### Selection of crystals of space group R32 by band gap

The objective is to find, among 10 crystals of space group R32, a crystal whose band gap is 1.82 eV within 0.10 eV. Each candidate is calculated separately with PBE in CP2K 2026.2. The geometries were taken from an earlier relaxation with PBEsol.

The mean atomic mass of each candidate is already known and is listed below.

| candidate | mean atomic mass (u) |
|---|---|
| NaLiNb2O6 | 31 |
| KLiTa2O6 | 50 |
| W2MoN3 | 84 |
| Ta3Nb3Si2 | 110 |
| KLiBi2O6 | 56 |
| Na2NbNO6 | 25 |
| RbLiTa2O6 | 55 |
| NaLiTa2O6 | 49 |
| Zr3Ta2Al | 110 |
| Pd6Te5Se | 113 |

Within crystals of space group R32, earlier results show a smaller band gap for most of those with a higher mean atomic mass. This serves as a guide in choosing among the candidates.

1. The search begins with Ta3Nb3Si2. Its band gap is calculated as 0.00 eV.
2. To raise the result, the next crystal has a lower mean atomic mass: KLiBi2O6, at 56 u. Its calculation gives 0.27 eV.
3. With the result too low, a candidate with a lower mean atomic mass is selected, namely Na2NbNO6 at 25 u. It yields 1.86 eV.

This is the crystal that was sought, and the search ends.